## Identifying, among crystals of space group P3m1, a crystal with a given volume per atom

To find which of 10 crystals of space group P3m1 reaches a volume per atom of 11.55 Å³ to within 0.50 Å³, candidates were calculated in turn using PBE as implemented in VASP 6.6.1. For all candidates, the mean atomic mass is known beforehand, as shown below.

```
candidate  mean atomic mass (u)
Hf2AlN3                   71.00
Si3Sb2Te                  75.90
MgBeS3                    25.90
NdMo                     120.09
Ga4SbAs3                  78.18
Al3BN2                    19.96
Ga2InAs3                  79.84
Al3SiSe                   37.60
Ge5Sn                     80.31
ZnBeSe                    51.12
```

Earlier results for crystals of space group P3m1 show that those with a higher mean atomic mass mostly have a larger volume per atom, and this trend guided the choice.

A calculation for ZnBeSe, the first candidate, yields 17.48 Å³. The result lies above the target, and the search moves to a lower mean atomic mass. For Al3BN2 (19.96 u) the calculation yields 11.79 Å³. This crystal is therefore the one that was sought, and the search ended there.